Using G0W0@PBE in VASP, we compute the band gap of 11 crystals that contain tin one by one until a candidate reaches 3.1 eV within 0.2 eV. All calculations use structures that we first relax with PBEsol. The table below lists the mean atomic mass, which we know in advance for all candidates.

<table>
<tr><th>candidate</th><th>mean atomic mass (u)</th></tr>
<tr><td>ZrTiSn2O6 (I4mm)</td><td>47</td></tr>
<tr><td>Si2GeSnO8 (Pm)</td><td>31</td></tr>
<tr><td>GeSnO3 (Amm2)</td><td>48</td></tr>
<tr><td>HfSnS4 (P2_1/m)</td><td>71</td></tr>
<tr><td>Ba2TiSnO6 (P4/mmm)</td><td>54</td></tr>
<tr><td>TiSnPb2O6 (Amm2)</td><td>68</td></tr>
<tr><td>SnO2 (I-42d)</td><td>50</td></tr>
<tr><td>ZrGe2SnO6 (R3m)</td><td>45</td></tr>
<tr><td>Ti3SnS8 (P-4)</td><td>43</td></tr>
<tr><td>CaSnB2O6 (R-3)</td><td>28</td></tr>
<tr><td>SiSn (P-6m2)</td><td>73</td></tr>
</table>

The choice of candidates follows a trend seen in earlier results for crystals that contain tin. In these, a higher mean atomic mass usually comes with a smaller band gap. For Ba2TiSnO6, the first candidate, the calculation gives 3.5 eV. The result lies above the target, which points to TiSnPb2O6 with its higher mean atomic mass of 68 u. It yields 3.2 eV. This crystal is therefore the one we look for, and the search ends.